The task is to find, among 12 crystals of space group R-3m, a crystal with a density of 13.01 g/cm³, to within 0.40 g/cm³, calculating one candidate at a time with PET-OMat-S in UPET. We already know the mean atomic mass of all the candidates:

| candidate | mean atomic mass (u) |
|---|---|
| Na4HgAs2 | 63.2 |
| NiRuSi4 | 45.4 |
| Lu2Zn17 | 76.9 |
| CeIr3 | 179.2 |
| TaNb3N4 | 64.5 |
| Ti2CN | 30.4 |
| ZrTiN2 | 41.8 |
| LaOF | 58.0 |
| Ca2SeS | 47.8 |
| FeCu | 59.7 |
| Pb5Se2S3 | 129.0 |
| Hf3RuN4 | 86.6 |

Among earlier results for crystals of space group R-3m, those with a higher mean atomic mass mostly have a higher density, so that is what guides the choice here.

The first calculation is for TaNb3N4, and the result is 9.71 g/cm³.

We're below the target, so we pick Hf3RuN4, whose mean atomic mass of 86.6 u is higher. That gives 12.95 g/cm³.

So the search stops here, since this crystal is the one we were after, found after two runs.